## A target electron affinity among films with (11-20) faces

Which of 13 films with (11-20) faces reaches an electron affinity of 1.8 eV, within 0.1 eV? We answer by computing candidates in turn with PBE in ABINIT.

The following table lists the band gap of every candidate from earlier calculations.

```
candidate         crystal structure    film  band gap (eV)
B4AsPN2(11-20)                  R3m   5.9 Å           0.86
Al5Sb2P3(11-20)                 R3m   4.1 Å           1.90
Mg2AsI(11-20)                   R3m   6.7 Å           1.37
Zn3Se2S(11-20)                 P3m1   6.0 Å           2.06
GaAlP2(11-20)                  P3m1   3.9 Å           2.10
YBiO3(11-20)                   P3m1   5.6 Å           2.38
Ga3AlAs4(11-20)                P3m1  10.1 Å           1.23
ZnCdHgSe3(11-20)               P3m1   6.4 Å           1.23
Cs3HBr2(11-20)                P-6m2   9.8 Å           2.53
LiNbO3(11-20)                   R3c   7.8 Å           3.06
KCaCO3F(11-20)                P-6m2  12.9 Å           3.96
AlB2P3(11-20)                  P3m1   3.4 Å           1.52
ScAl2P3(11-20)                P-6m2   3.6 Å           0.50
```

In earlier results for films with (11-20) faces, a larger band gap usually accompanies a smaller electron affinity. Candidates are chosen with this in mind.

We start with Al5Sb2P3(11-20), which gives 3.7 eV. This exceeds the target. The next candidate has a larger band gap. We choose KCaCO3F(11-20), with 3.96 eV, which yields 1.8 eV. It matches 1.8 eV within the tolerance. The search ends after two runs.